Finding the thickness of a film with (110) faces at which Au (bcc) reaches a given work function

The question was which thickness of a film with (110) faces gave Au (bcc) a work function of 5.25 eV, within 0.01 eV. It was answered with calculations using PBE in VASP. The workflow allowed runs at 4.7, 7, 9.3 and 11.7 Å and at no other settings.

The search began at 11.7 Å, which gave 5.20 eV.

The first run sat at one end of the range of settings and fell short of the target. With settings left on one side only, 9.3 Å was chosen next. It gave 5.21 eV.

Since the last step had not gone far enough, the next run went on to 7 Å. It gave 5.25 eV.

The result lay close enough to the target of 5.25 eV, so the search stopped here.